Which of 12 crystals that contain rubidium has a band gap of 4.737 eV, within 0.200 eV? I calculate the band gap with PBEsol in Elk 10.4.9, one candidate at a time. All structures come from an earlier relaxation with PBE.

For every candidate I already know the mean atomic mass, as the following table shows.

| candidate | structure | mean atomic mass (u) |
|---|---|---|
| RbNaAu2 | Heusler | 125.60 |
| RbF | rock salt | 52.23 |
| RbI | rock salt | 106.18 |
| Rb2SiF6 | Fm-3m | 34.78 |
| CsRbAu2 | Heusler | 153.08 |
| Rb2S | antifluorite | 67.67 |
| Rb2ZrCl6 | Fm-3m | 52.76 |
| RbCdCl3 | cubic perovskite | 60.85 |
| RbKCl2 | P4/mmm | 48.87 |
| RbBr | rock salt | 82.69 |
| Rb2Se | antifluorite | 83.30 |
| Rb3BrCl2 | P-6m2 | 67.87 |

For crystals that contain rubidium, earlier results suggest that the band gap is mostly smaller where the mean atomic mass is higher. I let this guide the search.

My first calculation is for RbBr, and it gives 4.060 eV.

The value falls short of the target, so I move to Rb3BrCl2, whose mean atomic mass of 67.87 u is lower. The calculation gives 4.130 eV.

The result lies below the target. Next I take RbCdCl3, with a lower mean atomic mass of 60.85 u, and obtain 1.614 eV.

With RbCdCl3 the value moved the wrong way, which shows that the mean atomic mass is not the only thing that matters. The search goes on. Since the value is too low, I choose a crystal with a lower mean atomic mass, namely Rb2SiF6 at 34.78 u. Its result is 6.908 eV.

From the last two results, a straight line suggests a mean atomic mass near 45.47 u. I take RbKCl2, the nearest of those left at 48.87 u, and obtain 4.631 eV.

This is the crystal I was looking for, so the search ends here.